Uniaxial stress of TiSi2 (Fddd) as a function of strain along [010] under uniaxial stress

Which strain along [010] under uniaxial stress gives TiSi2 (Fddd) a uniaxial stress of 5.00 GPa, within 0.50 GPa? Runs with PBEsol in VASP settle it. The search is limited to -1.5, -0.75, +0.75 and +1.5 %, as runs at other settings are not possible.

The search starts at -1.5 %, with a result of -5.32 GPa. -0.75 % comes next, because more stretching needs more tensile stress and the value so far is too low. It gives -2.59 GPa. A linear estimate from the last two runs puts the target near +1.34 %. The closest setting, +1.5 %, gives 4.73 GPa. Close enough to the target. Search finished after three runs.